### Search for a target elastic constant C11 among crystals of space group I4/mmm

Calculations with PBE in VASP 6.6.1, made for one candidate at a time, are used to identify which of 12 crystals of space group I4/mmm has an elastic constant C11 of 214.67 GPa, within 10.00 GPa.

Known from earlier calculations, the mean nearest-neighbour distance of the candidates is as follows.

```
candidate,mean nearest-neighbour distance (Å)
Al3Mo2,2.65
Sc2InN3,2.24
VNi2,2.47
Sc2BN3,1.66
LiAl3,2.85
CsK3I2Br2,3.48
ZrAl3,2.84
Pb3SeS2,3.00
NaAgSe,2.62
Sc2AlN3,2.10
Sr4Bi2O,2.90
Sc2GaN3,2.17
```

Guided by earlier results for crystals of space group I4/mmm, in which a larger mean nearest-neighbour distance mostly came with a lower elastic constant C11, the search picks its candidates accordingly.

For the first candidate, CsK3I2Br2, the elastic constant C11 comes out as 23.31 GPa. A smaller mean nearest-neighbour distance is needed after this low result, and ZrAl3, at 2.84 Å, is calculated next, giving 209.35 GPa. In total two runs were needed to find the crystal that was looked for.